# Finding the biaxial strain in the (001) plane at which Si2GeN4 (Pm) has a desired in-plane stress

The aim was to find the biaxial strain in the (001) plane at which Si2GeN4 (Pm) attained an in-plane stress of 3.797 GPa within 0.800 GPa. Calculations were performed with PBE in GPAW. Only the settings -2, -1, +1 and +2 % were available for the calculations.

A first calculation was performed at −2 % and yielded −8.691 GPa.

Because more stretching needs more tensile stress and the last result was too low, the search proceeded to +1 %. This run gave 3.917 GPa.

This value fell within the tolerance, so the search was concluded after two runs.

Interpolating between the runs gave about +0.97 % as the setting for exactly 3.797 GPa.